We want the biaxial strain in the (11-20) plane at which NbN (NiAs type) has a minimum optical phonon frequency of 171.00 cm⁻¹, give or take 0.40 cm⁻¹. The runs below use r2SCAN in VASP. You can't pick an arbitrary value here. Runs are possible only at -0.5, 0, +0.5 and +1 %.

Starting at +1 %, the run gives 166.64 cm⁻¹. The first run already used the setting at the end of the range, and the value came out too low. That leaves only the settings on one side to try, so the next run was +0.5 %. It gave 170.94 cm⁻¹. That is within the tolerance, so the search stops here.